This search looked for the biaxial strain in the (001) plane that brought the mean nearest-neighbour distance of Si3GeO8 (Immm) to 1.8043 Å, within 0.0010 Å, using PBEsol calculations in GPAW. The settings open to the runs were limited to 0, +0.75, +1.5 and +2.25 %.

The starting point was 0 %, where the value came out as 1.7868 Å. At this point the result was too low. It is known that stretching a crystal usually moves its atoms apart, so the search moved to +0.75 %. This gave 1.7956 Å.

A linear estimate from the last two runs put the target at about +1.49 %, so the next run was at +1.5 %, the closest setting available. It gave 1.8041 Å. Since this lay within the tolerance, the search was complete.